### Search over pressure for a chosen lattice parameter a of VCoSe4 (Cmmm)

Target: a lattice parameter a of 7.6935 Å for VCoSe4 (Cmmm), within 0.0100 Å. Calculations with PET-MAD-S 1.6 in UPET search over pressure. Runs can be made at 0, 2.5, 5, 7.5 and 10 GPa and at no other settings.

At 2.5 GPa, the result is 7.8575 Å. The current value is too high. As pressure usually shortens the lattice parameters, the search steps to 5 GPa and obtains 7.7967 Å.

A straight line through the last two runs reaches the target at about 9.2 GPa. The nearest available setting, 10 GPa, gives 7.6949 Å. This is within tolerance of the target, 7.6935 Å, and the search ends after three runs.